How I picked one of the crystals of space group Cmcm for its mean nearest-neighbour distance

I searched 13 crystals of space group Cmcm for a mean nearest-neighbour distance of 2.951 Å, with a tolerance of 0.050 Å, calculating one candidate at a time with PBEsol in the unnamed code. Here are the candidates with their known mean atomic mass:

```
candidate  mean atomic mass (u)
NiPbO2                    74.47
Cs2PbTe3                 142.64
Ti2Nb                     62.88
BaSn                     128.02
Zr2HfAlN                  80.39
SrZnSO                    50.26
YBiSeO2                   81.77
Fe4S3F5                   34.55
FeCo6Pt                   75.57
FeCo2                     57.90
W3Mo                     161.87
CuSeO4                    34.42
LiCu2F5                   28.63
```

In earlier results for crystals of space group Cmcm, the ones with a higher mean atomic mass mostly had a larger mean nearest-neighbour distance, which is what I used here.

The first candidate is LiCu2F5, and its mean nearest-neighbour distance comes out as 1.912 Å.

That is too low. The next candidate has a higher mean atomic mass. It is BaSn, at 128.02 u, and it gives 3.272 Å.

Since the value is too high, the next choice is YBiSeO2, whose mean atomic mass is lower at 81.77 u. The result is 2.445 Å.

After three runs, I have to stop here without a match. Going by the results so far and the rule I used to choose candidates, the crystal I'm after should have a mean atomic mass between 81.77 u and 128.02 u, but none of the candidates I haven't tried yet falls in that range. The closest I got was 3.272 Å for BaSn.